Adjusting the share of Ca replaced by Cd to reach a wanted band gap in CaF2 (fluorite)

Exercise: find the share of Ca replaced by Cd for which the band gap of CaF2 (fluorite) equals 5.538 eV to within 0.200 eV. We use HSE06, as implemented in VASP. Runs are possible only at the settings 0, 25, 50, 75 and 100 %.

We begin at 50 %. The result is 6.263 eV.

The value exceeds the target. We do not yet know the direction of change, so a second run is made at 25 %. The result is 7.200 eV.

From the last two points, a straight line predicts the target at roughly 69 %. We choose 75 %, which is closest. The result is 5.652 eV.

The result agrees with the target 5.538 eV within the tolerance. We stop after three runs.